## Searching among crystals that contain palladium for a crystal with a chosen formation energy

Target for this search: a formation energy of -1.51 eV/atom, within 0.06 eV/atom, among 12 crystals that contain palladium. Candidates are calculated in turn with PBE+U in VASP.

Each candidate's volume per atom, taken from earlier calculations, appears in the following table.

```
candidate    structure  volume per atom (Å³)
Ba2NiPdF9         P2_1                  15.4
GdTbCd8Pd2        Cmmm                  22.6
K2CrPd3O6         R-3m                  16.7
V2PdO4            Imma                  11.9
Eu4Zn12Pd        Im-3m                  21.0
K3MnPdO4          Cmcm                  18.4
Rb2Mn3PdO6         R3m                  18.7
Gd2CdPd2        P4/mbm                  23.1
Gd3Pd4As2P2       Pmmm                  19.2
Li2CrPdO4         C2/m                   9.8
EuCd4Pd           Cmcm                  24.7
Eu2AlPd5Si4       Pmmm                  17.7
```

Guiding the choice is a rule from earlier results for crystals that contain palladium: a larger volume per atom mostly comes with a higher formation energy.

1. For the first candidate, V2PdO4, the formation energy comes out at -1.81 eV/atom.
2. Too low. Next is Ba2NiPdF9, whose volume per atom of 15.4 Å³ is larger, with a result of -2.99 eV/atom.
3. The result for Ba2NiPdF9 moved away from the target, against the rule of thumb, so volume per atom is not all that counts. The search goes on. Since the result is too low, Gd2CdPd2 is chosen next for its larger volume per atom of 23.1 Å³, and it gives -0.75 eV/atom.
4. Next, Eu4Zn12Pd is chosen, since its volume per atom of 21.0 Å³ lies nearest to the 20.5 Å³ given by a straight line through the last two results. It gives -0.19 eV/atom.
5. That is further from the target than before, so the volume per atom of Eu4Zn12Pd did not predict it well. The search continues. Since the result is above the target, K2CrPd3O6 is chosen next for its smaller volume per atom of 16.7 Å³. Its result is -1.50 eV/atom.

That matches -1.51 eV/atom closely enough, so the search stops after five runs.